Question: at which pressure does the density of Ir (fcc) reach 22.5 g/cm³, within 0.1 g/cm³? Calculations with r2SCAN in VASP answer it. Runs can be made only at 0, 5, 10 and 15 GPa. Settings in between cannot be run.

Start at 0 GPa. Result: 22.3 g/cm³.

Because pressure raises the density and the current value is too low, the next setting to try is 10 GPa. This yields 22.9 g/cm³.

Draw a straight line through the last two results. It meets the target at roughly 3.3 GPa. Next run: 5 GPa, giving 22.6 g/cm³.

The target was 22.5 g/cm³. This result is within the tolerance, so the search ends.